For SiO2 (P6_422), the volume per atom should reach 14.350 Å³, within 0.009 Å³. The strain along [1-100] under uniaxial stress needed is found with Tersoff in LAMMPS. The choice is limited to 0, +1.5, +3 and +4.5 %, since runs are possible only there.

The first run, at +3 %, gives 14.405 Å³. So far the result is too high, and stretching a crystal usually gives it more volume. The search therefore continues with 0 %, giving 14.283 Å³. Through the last two results, a straight line meets the target at about +1.6 %, so the next run is at +1.5 %. It gives 14.346 Å³. The search therefore ends, since the result is within the tolerance.